Finding the biaxial strain in the (001) plane at which BAs (zinc blende) reaches a target minimum direct gap

The aim of this numerical experiment is to find the biaxial strain in the (001) plane at which the minimum direct gap of BAs (zinc blende) reaches 2.78 eV, within 0.02 eV, using PBE calculations in GPAW. Runs are available at 0, +1, +2 and +3 % and at no other setting.

Starting at 0 %, we obtain 3.26 eV. With the first run placed at the outermost setting and its result above the target, every remaining candidate lies on one side. The next step is +1 %, and it gives 3.09 eV. A straight line through the last two runs reaches the target at about +2.8 %. The nearest available setting is +3 %, and there the calculation gives 2.77 eV. The target of 2.78 eV is thus met within the tolerance, which concludes the search.

The following table gives every run of the procedure in the sequence in which it was performed.

```
strain (%)  minimum direct gap (eV)
0                              3.26
1                              3.09
3                              2.77
```